Minimum direct gap of SiGeSn2O8 (Immm) as a function of biaxial strain in the (001) plane

Goal: find the biaxial strain in the (001) plane at which the minimum direct gap of SiGeSn2O8 (Immm) reaches 0.986 eV, within 0.050 eV. Calculations with PBE in VASP are used to answer this. We can run at 0, +1, +2 and +3 %, with nothing in between.

Run 1, at 0 %, comes out at 1.124 eV. With the starting run at the edge of the range and its value too high, all remaining candidates lie on one side. Result for +2 %: 0.622 eV. Drawing a straight line through the two latest results puts the target at about +0.5 %, so +1 % is used as the nearest available setting. Result: 0.871 eV. Closing this search with no hit. Best result is 0.871 eV from +1 %. The target, 0.986 eV, falls between the results for the adjacent settings 0 % and +1 %, and a straight line between them would reach it near +0.5 %.